For GaIn4Sb5 (Cm), we want the biaxial strain in the (001) plane that gives a density of 5.23 g/cm³ within 0.01 g/cm³. Calculations with PBE in VASP settle this. We can run the calculations at -2.4, -1.2, 0, +1.2 and +2.4 %, and at no other settings.

The search begins with a run at -1.2 %, which gives 5.45 g/cm³. Because stretching a crystal usually lowers its density, a value that is too high calls for 0 % next. This run gives 5.37 g/cm³. A straight line through the two latest results hits the target at about +2.1 %. The closest setting is +2.4 %, with a result of 5.23 g/cm³. This result is close enough to 5.23 g/cm³, so we stop here.